For InP (zinc blende), we are looking for the strain along [001] under uniaxial stress that gives a density of 4.813 g/cm³ within 0.004 g/cm³. Each run is a Vashishta calculation in LAMMPS 22 Jul 2025. Only -3, -1.5, 0, +1.5 and +3 % are open to us as settings for the runs.

At 0 %, the starting point, the result is 4.792 g/cm³. So far the result is too low. Since stretching a crystal usually lowers its density, we moved to -3 % next, and that gave 4.832 g/cm³. Drawing a straight line through the last two results puts the target near -1.6 %. We ran the closest available setting, -1.5 %, and got 4.812 g/cm³. This is close enough to the target of 4.813 g/cm³, and we stop after three runs.